Our question is this: which biaxial strain in the (001) plane brings the mean nearest-neighbour distance of GaInAs2 (P-4m2) to 2.5671 Å, to within 0.0010 Å? To find out, we run calculations with revPBE in GPAW 26.7.0. We can only run the calculations at the following settings: -1.5, -0.75, 0, +0.75 and +1.5 %. Values in between are not available.

For a start, we try 0 %, which gives 2.5752 Å.

Our result is too high, so we need to move the setting. We know that stretching a crystal usually moves its atoms apart. That points us to -1.5 %, which gives 2.5604 Å.

Following a straight line through the last two runs, the target should be at about -0.82 %. So we try -0.75 %, the nearest available setting, and get 2.5678 Å.

This falls within the tolerance, so the search is finished.